At which strain along [0001] under uniaxial stress does the density of Zn4TeSeS2 (P3m1) attain 4.641 g/cm³, within a tolerance of 0.008 g/cm³? This question is addressed by PET-OMat-S calculations in UPET 0.3.1. Calculations could be carried out only at 0, +1.5, +3 and +4.5 %.

An initial calculation at +3 % yields 4.665 g/cm³. The value obtained so far is too high. Since stretching a crystal usually lowers its density, the next run used +4.5 %, which gave 4.627 g/cm³. Results for the neighbouring settings +3 % and +4.5 % lie on either side of the target of 4.641 g/cm³, and neither is within the tolerance. The best available setting is thus +4.5 %, which gives 4.627 g/cm³. Interpolating linearly between the two results yields an estimate of about +3.9 %.